At which share of O replaced by S does LiGaO2 (Pna2_1) have a lattice parameter b of 7.4351 Å, within 0.0700 Å? To find out, we run PBEsol calculations in CP2K at several settings. Here the available settings are 0, 25, 75 and 100 %, and results exist for no others.

At 0 %, the first run gives a value of 6.3920 Å.

We started at one end of the available settings, and the value there is too low. Only the settings on the opposite side can help, so the next run uses 75 % and yields 7.4317 Å. With this result inside the tolerance, the search is finished.